Identification of a crystal of prescribed surface energy among films that contain lanthanum

A surface energy of 1.15 J/m², to within 0.04 J/m², is sought among 16 films that contain lanthanum. One candidate at a time is calculated with PET-OMAD-S in UPET.

For each candidate, the mean nearest-neighbour distance from earlier calculations is given in the table below.

```
candidate       crystal structure    film  mean nearest-neighbour distance (Å)
LaHg2(11-20)               P6/mmm   5.0 Å                                3.159
Ba3LaAs2(100)                Immm   7.0 Å                                3.179
LaRu2P2(101)               I4/mmm   3.8 Å                                2.416
LaGa2(11-20)               P6/mmm  10.7 Å                                2.746
LaSn2(100)                   Cmmm   9.1 Å                                3.134
LaHg(110)               CsCl type   8.3 Å                                3.285
La4S3N2(100)                 Pnnm  10.2 Å                                2.543
La3Sc(100)                   Imm2   3.6 Å                                3.423
LaSbTe(100)                P4/nmm   4.4 Å                                3.024
LaAl2Pd2(100)              P4/nmm   4.4 Å                                2.576
LaAgSb2(100)               P4/nmm   8.8 Å                                2.911
LaB6(111)                   Pm-3m   7.2 Å                                1.830
LaPd2Ge2(100)              I4/mmm   4.3 Å                                2.534
Ba2LaNbO6(010)               C2/m   6.1 Å                                2.143
LaNiSi(110)                I4_1md   4.4 Å                                2.397
LaCo2SiGe(100)               I4mm   4.0 Å                                2.367
```

For films that contain lanthanum, a lower surface energy has mostly been found together with a larger mean nearest-neighbour distance in earlier results, and candidates are chosen on this basis. The search is begun with La3Sc(100), for which 0.97 J/m² is obtained. Too low a value calls for a smaller mean nearest-neighbour distance, and Ba3LaAs2(100), with 3.179 Å, is calculated next, yielding 0.38 J/m². With Ba3LaAs2(100), the distance to the target increases, so the mean nearest-neighbour distance cannot be the only relevant quantity. The search is carried on. As the value lies below the target, LaCo2SiGe(100) is selected, having a smaller mean nearest-neighbour distance of 2.367 Å. It gives 1.57 J/m². A straight line through the last two results puts the target at a mean nearest-neighbour distance of about 2.654 Å. Of the candidates left, LaAl2Pd2(100) comes nearest, at 2.576 Å. It gives 1.15 J/m². The crystal looked for is thus identified, its result matching the target of 1.15 J/m².